The band gap of Bi5SbTe9 (single layer) as a function of biaxial strain in its plane

For Bi5SbTe9 (single layer), we seek the biaxial strain in its plane that brings the band gap to 0.772 eV, allowing a deviation of 0.010 eV. The values come from GPAW calculations with PBEsol. Calculations are available at -1, -0.5, 0, +0.5 and +1 % and at no other settings.

The search opens with a run at 0 %, which gives 0.824 eV. The value exceeds the target, but one run alone does not reveal which way the setting should change. A second run at +1 % gives 0.726 eV. A straight line through the last two runs reaches the target at about +0.53 %. The nearest available setting is +0.5 %, which gives 0.775 eV. The target of 0.772 eV is thereby met within the tolerance, after three runs in all.

For reference, the table below lists every run in the sequence in which it was made.

```json
[
  {"strain (%)": 0, "band gap (eV)": 0.824},
  {"strain (%)": 1, "band gap (eV)": 0.726},
  {"strain (%)": 0.5, "band gap (eV)": 0.775}
]
```